Here is how I searched the 12 films with (110) faces for one with an ionisation energy of 5.2 eV, to within 0.1 eV. Each ionisation energy was calculated separately with PBEsol in SIESTA 5.4.2. I should add that the structures used here had already been relaxed with PBE.

Each candidate's band gap was already available from earlier calculations, and the table below lists them.

```
candidate       crystal structure             film  band gap (eV)
SiO2(110)                  C222_1           13.2 Å           1.39
Ba2ZnMoO6(110)              Fm-3m           11.6 Å           1.88
CsNaAu2(110)               P4/mmm            5.6 Å           0.29
Ba3ZnP2S(110)              P4/mmm            9.9 Å           0.64
MgSnP2(110)                 I-42d            4.2 Å           1.48
GaN(110)              zinc blende            6.4 Å           1.56
GeSn(110)             zinc blende  4.4 Å, H-capped           1.53
Sc2Si2O7(110)                C2/m            5.1 Å           3.53
Sc3In2N5(110)              I4/mmm            9.2 Å           0.64
GaAs(110)             zinc blende           16.3 Å           0.74
NbBO4(110)               I4_1/amd            6.7 Å           2.60
ScN(110)                rock salt            9.6 Å           0.40
```

Since earlier results for films with (110) faces show that a larger band gap mostly comes with a higher ionisation energy, I let this guide the choice.

For Ba3ZnP2S(110), the first one I calculated, the result was 2.8 eV. This was too low, which called for a larger band gap. I chose Ba2ZnMoO6(110) at 1.88 eV, and the result was 5.2 eV. This is therefore the crystal the search was meant to find, reached after two runs.